The target was a minimum direct gap of 2.44 eV, with a tolerance of 0.06 eV, and the candidates were 14 crystals that contain sulfur. Each run used HSE06 in VASP and covered a single candidate. We took the crystal structures as previously relaxed with PBE+D3(BJ). For every candidate, the mean atomic mass had been known beforehand. The table below gave it.

<table>
<tr><th>candidate</th><th>structure</th><th>mean atomic mass (u)</th></tr>
<tr><td>W3MoTe3Se4S</td><td>Pm</td><td>115</td></tr>
<tr><td>TiSn3Se6S2</td><td>P-3m1</td><td>78</td></tr>
<tr><td>CuBiS2</td><td>Pnma</td><td>84</td></tr>
<tr><td>HfS2</td><td>Pa-3</td><td>81</td></tr>
<tr><td>W2Mo2Se5S3</td><td>P3m1</td><td>88</td></tr>
<tr><td>In4Te2SeS</td><td>Cm</td><td>103</td></tr>
<tr><td>Mo2TeSe2S</td><td>P3m1</td><td>85</td></tr>
<tr><td>SnSeS</td><td>Pmn2_1</td><td>77</td></tr>
<tr><td>Sb2S3</td><td>Pnma</td><td>68</td></tr>
<tr><td>ZrSnS4</td><td>P3m1</td><td>56</td></tr>
<tr><td>Ga2In2Se3S</td><td>P3m1</td><td>80</td></tr>
<tr><td>Sn2SeS3</td><td>P3m1</td><td>69</td></tr>
<tr><td>Sn5Se9S</td><td>P3m1</td><td>89</td></tr>
<tr><td>SiS2</td><td>CdI2 type</td><td>31</td></tr>
</table>

Among crystals that contain sulfur, earlier results showed that the minimum direct gap was mostly smaller where the mean atomic mass was higher. The search followed this trend.

The search started with Sn2SeS3. Its minimum direct gap was 1.79 eV. Since the value was below the target, the search moved to a lower mean atomic mass with ZrSnS4, at 56 u, which gave 2.43 eV. The value was close enough to 2.44 eV, and the search stopped with this crystal.